One candidate at a time, PBE calculations in VASP 6.6.1 give the ionisation energy of 13 single layers that contain selenium, until one reaches 5.634 eV within 0.040 eV. Earlier calculations give the band gap of each candidate, listed below.

| candidate | band gap (eV) |
|---|---|
| Zr2PtSe3S3 | 0.74 |
| ZrHf2TeSe3S2 | 0.19 |
| ZrHfSeS3 | 0.88 |
| Bi2Se2O | 1.05 |
| As4Se5S | 1.84 |
| MnPtSe4 | 0.27 |
| Cr2SiGeSe6 | 0.92 |
| GeBiSbTe3Se | 0.75 |
| Hf3TeSeS4 | 0.80 |
| Ga2In4Se3S3 | 1.51 |
| ZrHf2SeS5 | 1.00 |
| Bi2As2TeSe3S2 | 0.33 |
| Zr2Hf2Te3Se3S2 | 0.18 |

Earlier results for single layers that contain selenium show that those with a larger band gap mostly have a higher ionisation energy, which guides the choice.

First, Bi2As2TeSe3S2 is calculated: 5.452 eV.

Since the value falls short of the target, Zr2PtSe3S3 follows, with a larger band gap (0.74 eV) and a result of 5.615 eV.

The result meets the target of 5.634 eV within tolerance, and the search ends with this crystal after two runs.